To establish the biaxial strain in the (001) plane that gives Pt3IrSi4 (Pm) an in-plane stress of 7.8 GPa, within 0.9 GPa, a series of PBE calculations is run in CP2K 2026.2. Calculations are available only at -3, -1.5, +1.5 and +3 %.

The search begins at -3 %, where the result is -10.7 GPa.

Because more stretching needs more tensile stress, a value that is too low points to -1.5 % as the next setting. This run gives -5.1 GPa.

A straight line through the last two runs reaches the target at about +2.0 %. The nearest available setting lies at +1.5 %, where the result is 4.5 GPa.

The last two results, joined by a straight line, point to about +2.5 %. The nearest available setting is used, at +3 %, and gives 8.2 GPa.

This satisfies the tolerance. The search therefore ends, having required four runs in total.